## Finding the pressure that gives Sn (bcc) a chosen volume per atom

Using PBEsol in GPAW 26.7.0, I searched for the pressure at which Sn (bcc) has a volume per atom of 24.72 Å³, with a tolerance of 0.08 Å³. Because the available runs cover just 0, 1.5, 3 and 4.5 GPa, the question can only be answered to the resolution of these settings.

I started at 0 GPa, which gives 25.85 Å³. It is known that pressure lowers the volume per atom. As the result up to this point was too high, this pointed towards 3 GPa, which gave 24.66 Å³. This lies close enough to the target of 24.72 Å³, and the search was therefore stopped after two runs.